The aim is to find which of 11 crystals of two elements has a band gap of 0.848 eV to within 0.100 eV. Candidates are taken one at a time and calculated with SOGGA in VASP 6.6.1. The crystal structures had been relaxed with r2SCAN+D3(BJ) before these calculations. The table below lists the mean atomic mass of each candidate, which is already known.

```
candidate          mean atomic mass (u)
GaTe (R3m)                           99
GaSe (P-6m2)                         74
H4C5 (P2_1/c)                         7
C5Br4 (P2_1/c)                       42
C5F4 (P2_1/c)                        15
HfTe2 (CdI2 type)                   145
GaS (R3m)                            51
NbTe2 (CdI2 type)                   116
InSe (P-6m2)                         97
C5Cl4 (P2_1/c)                       22
GaSe (R3m)                           74
```

In crystals of two elements, as earlier results show, the band gap mostly decreases as the mean atomic mass becomes higher. This served as our guide in the search.

We start with H4C5, which gives 2.989 eV.

Since the value is too high, the next choice is InSe, with a higher mean atomic mass of 97 u. Its result is 0.312 eV.

To bring the value up, we take GaSe (P-6m2), which has a lower mean atomic mass (74 u). This gives 0.869 eV.

Since this crystal meets the target, we stop here.